# What number of layers gives WTe2 (P6_3/mmc) the minimum direct gap we are after

The question is simple: for which number of layers does the minimum direct gap of WTe2 (P6_3/mmc) come to 1.027 eV, within a margin of 0.005 eV? Calculations with LDA in FLEUR MaX-R8.1 supply the answer. The structures used here come from an earlier relaxation with rev-vdW-DF2, a different method from the one used for the values. Any answer has to come from a short list, since runs are available at 1, 2, 3 and 4 layers and nowhere in between.

The opening run is made at 2 layers and returns 1.062 eV. So far the value is too high, and with a single run there is no telling which direction helps. At 3 layers, the second run gives 1.036 eV.

That moved in the right direction but fell short, so we go further, to 4 layers, and get 1.024 eV. That is within the tolerance, so the search stops here.